At which biaxial strain in the (001) plane does Ir (fcc) have a phonon-limited resistivity at 300 K of 5.4 μΩ cm, within 0.1 μΩ cm? Calculations with r2SCAN in the unnamed plane-wave code provide the answer. The calculations can only be run at the following settings: -1.5, 0, +1.5 and +3 %.

Our first run is at -1.5 %. It gives 4.3 μΩ cm. Since the first run, made at the end of the range, gave a value that was too low, every setting that could raise it lies on the same side. We take +1.5 % next and find 5.3 μΩ cm. With this value inside the tolerance, the search is complete after two runs.